The question is which share of Ge replaced by Si brings the transverse speed of sound of Co3NiGe2 (Pm) to 3.33 km/s within 0.03 km/s. It is answered by runs with MACE-MPA-0 in MACE 0.3.16. The available settings are limited to 25, 50, 75 and 100 %.

The search begins at 50 %, which gives 3.15 km/s. The result lies below the target. The direction is not yet known from a single run. A second run at 75 % gives 3.35 km/s. This matches the target of 3.33 km/s within the tolerance. The search stops here. Interpolated between the runs, the setting for exactly 3.33 km/s is about 72.5 %.